The aim was to find the thickness of a film with (10-10) faces at which InP (wurtzite) attained a surface energy of 0.603 J/m² within 0.004 J/m². Calculations were performed with PET-OMAD-S in UPET 0.3.1. Only the settings 3.6, 7.1, 10.7 and 14.2 Å were available for the calculations.

We started at 14.2 Å and obtained 0.613 J/m².
With the first result too high at an end of the available range, all remaining candidates lay on a single side. 10.7 Å was tried next and gave 0.611 J/m².
The last step went in the right direction but not far enough, so the next run was made further on, at 7.1 Å. It gave 0.601 J/m².
The target of 0.603 J/m² was thus met within the tolerance, and no further runs were made.